Finding the biaxial strain in the (001) plane that gives CaSe (rock salt) a chosen density

The task is to find the biaxial strain in the (001) plane at which CaSe (rock salt) has a density of 3.974 g/cm³, to within 0.010 g/cm³. The calculations use PBEsol in Quantum ESPRESSO 7.5. Only the following settings are available for runs: -1, 0, +1 and +2 %.

A first calculation at 0 % yields 3.915 g/cm³.

Our current result is too low. We know that stretching a crystal usually lowers its density, and this tells us to move to -1 %. There the value is 3.981 g/cm³.

Since this is within the tolerance, the search is finished after two runs.